Finding the biaxial strain in the (10-10) plane that gives Li4ZnIn2Co (R3m) a chosen volume per atom

For Li4ZnIn2Co (R3m), the task is to find the biaxial strain in the (10-10) plane at which the volume per atom equals 15.626 Å³ to within 0.020 Å³. The runs below are CHGNet 0.3.0 calculations done in the chgnet package. Keep in mind that the settings are fixed in advance. Only -1.6, -0.8, 0, +0.8 and +1.6 % can be used.

The first run, at 0 %, gives 15.716 Å³.
To correct a value that is too high, we use the fact that stretching a crystal usually gives it more volume. This leads to -1.6 %, and the run gives 15.498 Å³.
The last two runs define a straight line, which crosses the target at about -0.66 %. At -0.8 %, the nearest available setting, the result is 15.612 Å³.
This is within the tolerance. The search ends at -0.8 %, with a value of 15.612 Å³.

The table below lists all the runs described above, in the order in which they were carried out.

```
strain (%)  volume per atom (Å³)
0                         15.716
-1.6                      15.498
-0.8                      15.612
```